## Search among crystals of space group I-42d for a target band gap

Among 9 crystals of space group I-42d, we looked for a band gap of 0.746 eV to within 0.090 eV, calculating one candidate at a time with PBEsol in FLEUR. We did not relax the structures again. They had been relaxed earlier with PBE. The table below gives the known mean atomic mass of each candidate.

```
candidate  mean atomic mass (u)
AgInTe2                  119.47
InCuTe2                  108.39
CdSiAs2                   72.58
CuInS2                    60.62
AlCuS2                    38.66
YCuS2                     54.14
MgCdTe2                   97.98
GaAlN2                    31.18
LiBS2                     20.47
```

Earlier results for crystals of space group I-42d showed that those with a higher mean atomic mass mostly have a smaller band gap. This guided the choice of candidates.

First calculated was CuInS2, with a band gap of 0.000 eV.

The result fell short of the target, so we went to GaAlN2, whose mean atomic mass of 31.18 u is lower. It gave 2.650 eV.

A straight line through the last two results put the target at a mean atomic mass of about 52.33 u. The nearest remaining candidate was YCuS2 (54.14 u), which gave 1.345 eV.

The search ended without a match. Based on the results so far and the rule that guided the search, the wanted crystal should have had a mean atomic mass between 54.14 u and 60.62 u, but none of the untried candidates fell in that range. The closest result was that of YCuS2, at 1.345 eV.